The aim is to find the thickness of a film with (100) faces at which WMoSi4 (C2/m) has a mean nearest-neighbour distance of 2.5341 Å, to within 0.0030 Å. Calculations use PBEsol in VASP 6.6.1. Calculations can be done at 3.9, 7.8, 11.7 and 15.7 Å only.

We start at 3.9 Å. The result is 2.4914 Å. The search started at an end of the range. That result is too low. The remaining settings all lie on one side. We run 11.7 Å next and obtain 2.5497 Å. The target lies between the results at 3.9 Å and 11.7 Å. The next run is at 7.8 Å, between the two. It gives 2.5331 Å. That is close enough to 2.5341 Å. No further runs are needed.